Target: a lattice parameter b of 12.5567 Å for W2TeO9 (Cmmm), within 0.0100 Å. The setting to vary is the pressure. All runs use PET-OMAD-S in UPET 0.3.1. Only 0, 2.5, 5 and 10 GPa can be used. Other settings are not available for runs.

The search starts at 5 GPa. The result is 12.6952 Å. So far the result is too high. Since pressure usually shortens the lattice parameters, the search moves to 10 GPa. That run gives 12.5576 Å. This lies within the tolerance. The search took two runs.